We search 13 crystals that contain oxygen for one with an elastic constant C12 of 44.20 GPa to within 3.00 GPa, running MACE-MPA-0 calculations in MACE 0.3.16 one candidate at a time.

Here is the volume per atom of each candidate, as found in earlier calculations.

```
candidate  structure  volume per atom (Å³)
K2TaSbO6       Fm-3m                  13.0
Ti2GaCuO6         R3                  10.6
NbRu2PbO6     P4/mmm                  12.1
Li2TaOsO6         R3                  10.7
Ga2InBiO6      P-3m1                  12.9
LaSc2BO6         R32                  12.3
SrTi2GeO6     P4/mmm                  12.1
Sr2LaTiO6      Fm-3m                  15.6
Ti4In2BO       P-3m1                  15.3
Sc3NO3          R-3m                  12.6
MnCdO2           R3m                  15.6
InAgSO          P3m1                  20.4
Y2PTe2O        P-3m1                  21.7
```

Earlier results give us a hint for crystals that contain oxygen. Those whose volume per atom is larger mostly have an elastic constant C12 that is lower, so we pick candidates with that in mind.

We start with NbRu2PbO6, whose elastic constant C12 comes out as 101.84 GPa.

Too high. We move to Sr2LaTiO6, whose volume per atom is larger at 15.6 Å³, and get 56.39 GPa.

That is too high, so the next candidate should have a larger volume per atom: InAgSO, with 20.4 Å³. It gives 44.12 GPa.

InAgSO gives 44.12 GPa, which meets the target of 44.20 GPa. We needed three runs to get there.